Finding a crystal with a wanted minimum direct gap among crystals that contain oxygen

The question is which of 9 crystals that contain oxygen has a minimum direct gap of 3.050 eV, within 0.100 eV. We calculate the minimum direct gap with PW91 in GPAW, one candidate at a time. The crystal structures were relaxed beforehand with PBEsol, a different method from the one used for these values.

To guide the choice, the table gives the mean atomic mass of every candidate, which we already have.

```
candidate,structure,mean atomic mass (u)
Sr2TiSnO6,I4/m,43.78
TiO2,I4_1/amd,26.62
ZrMoO5,I4mm,38.17
BeO,rock salt,12.51
SrLaAlO4,I4mm,45.36
LaScO3,Pnma,46.37
NbBiO4,Cmmm,60.98
CaZnCd2O4,P3m1,49.28
GaIn3Cu4O8,P-3m1,49.77
```

A useful guide comes from earlier results for crystals that contain oxygen: where the mean atomic mass is higher, the minimum direct gap is mostly smaller.

The first candidate is BeO, and its minimum direct gap comes out as 8.529 eV. That is too high, so the next candidate should have a higher mean atomic mass. We chose Sr2TiSnO6, whose mean atomic mass is 43.78 u, and it gives 3.107 eV. This crystal is the one we were looking for, so the search stops here.